**Search over share of P replaced by As for a target volume per atom in AlIn5P6 (Pmm2)**

Sought here is the share of P replaced by As at which AlIn5P6 (Pmm2) attains a volume per atom of 27.271 Å³, within 0.100 Å³, as calculated with r2SCAN in GPAW. Calculations can only be run at 0, 33.3, 66.7, 83.3 and 100 %.

A first run at 66.7 % results in 26.415 Å³. With the value below the target and only one run so far, a second run at 33.3 % is needed. It yields 25.559 Å³. At 83.3 %, on the opposite side, the result is 26.863 Å³. A straight line through the last two runs reaches the target at about 99 %. The nearest available setting is 100 %, which gives 27.338 Å³. This lies within the tolerance, and the search ends here.

All runs described above are listed below in the order in which they were made.

\begin{tabular}{lr}
\hline
share replaced (\%) & volume per atom (Å³) \\
\hline
66.7 & 26.415 \\
33.3 & 25.559 \\
83.3 & 26.863 \\
100 & 27.338 \\
\hline
\end{tabular}